**Adjusting the pressure to reach a wanted lattice parameter b in AlCuF4 (Cmmm)**

The task is to find the pressure that brings the lattice parameter b of AlCuF4 (Cmmm) to 7.365 Å, within 0.010 Å. Each run is a calculation with PBE+D3(BJ) in VASP 6.6.1. The allowed settings are 0, 0.5, 1 and 2 GPa, and no others.

A first calculation at 0 GPa yields 7.450 Å. The value so far is too high. We know that pressure usually shortens the lattice parameters. This tells us which side to search. The next setting is 0.5 GPa, and it gives 7.369 Å. This lies within the tolerance, so we are done.